Which of 8 crystals of space group P-3m1 that contain nitrogen has an effective electron mass of 0.23 mₑ, within 0.03 mₑ? We calculate the effective electron mass of one candidate at a time with PBEsol in the unnamed code.

Each candidate's band gap comes from earlier calculations and appears in the table below.

| candidate | band gap (eV) |
|---|---|
| CdHgC2N4 | 0.988 |
| Hf2GeN4 | 0.476 |
| Y2InN3 | 1.243 |
| CaMg2N2 | 2.132 |
| InAlN2 | 1.103 |
| Hf2CN4 | 2.446 |
| ZnCdC2N4 | 2.146 |
| GaInN2 | 0.420 |

Earlier data on crystals of space group P-3m1 that contain nitrogen suggest that the band gap and the effective electron mass rise together: a larger band gap mostly comes with a larger effective electron mass. The choice of candidates follows this. The search starts with ZnCdC2N4. Its effective electron mass is 0.70 mₑ. That is too high, so we pick a crystal with a smaller band gap: Y2InN3, with 1.243 eV. It gives 0.41 mₑ. A straight line through the last two results puts the target at a band gap of about 0.683 eV. Of the remaining candidates, Hf2GeN4 comes nearest with 0.476 eV, and it gives 0.23 mₑ. That matches the target of 0.23 mₑ, and the search ends after three runs.